Screening films with (11-20) faces for a chosen surface energy

The task: find, among 12 films with (11-20) faces, a crystal whose surface energy is 0.7 J/m² within 0.1 J/m². We run PET-MAD-S 1.6 in UPET, one candidate at a time.

Here is the mean nearest-neighbour distance of each candidate, as found in earlier calculations.

| candidate | crystal structure | film | mean nearest-neighbour distance (Å) |
|---|---|---|---|
| Si3Ge2C(11-20) | P3m1 | 5.4 Å | 2.1265 |
| Mo2N(11-20) | R-3m | 5.8 Å | 2.0059 |
| SrCaBr4(11-20) | R-3m | 5.2 Å | 2.9180 |
| SrGaCu2(11-20) | R-3m | 8.4 Å | 2.5818 |
| AlSb(11-20) | wurtzite | 8.7 Å | 2.6425 |
| Sr2N(11-20) | R-3m | 3.9 Å | 2.3516 |
| Sb(11-20) | R-3m | 8.8 Å | 2.8775 |
| WSi3C4(11-20) | P3m1 | 7.8 Å | 1.8482 |
| TiWN(11-20) | P3m1 | 7.5 Å | 2.0292 |
| Cr2GaC(11-20) | P6_3/mmc | 7.1 Å | 2.0673 |
| ZnGeAsP(11-20) | R3m | 3.9 Å | 2.2801 |
| NaNbSeS(11-20) | P-6m2 | 5.1 Å | 2.5536 |

In earlier results for films with (11-20) faces, the surface energy was mostly lower where the mean nearest-neighbour distance was larger. This tells us which candidate to try next.

1. The first calculation, for SrGaCu2(11-20), gives a surface energy of 1.1 J/m².
2. Too high, which points to a larger mean nearest-neighbour distance. AlSb(11-20), at 2.6425 Å, gives 0.6 J/m².

So this crystal is the one we were looking for.